At what biaxial strain in the (0001) plane does the minimum direct gap of Ga2In2SeS3 (P3m1) reach 0.568 eV, within 0.010 eV? Calculations with PBE+D3(BJ) in GPAW were used to find out. Bear in mind that we can only look at 0, +0.5, +1 and +1.5 %, since those are the settings for which runs can be done here.

The search begins at 0 %, which gives 0.850 eV. The first run sat at one end of the available settings and its value came out too high. That leaves only the settings on one side, so the next run uses +0.5 %, which gives 0.753 eV. A straight line through the last two runs reaches the target at about +1.45 %. The nearest available setting is +1.5 %, which gives 0.565 eV. The search is finished: the result lies within the tolerance, reached in three runs.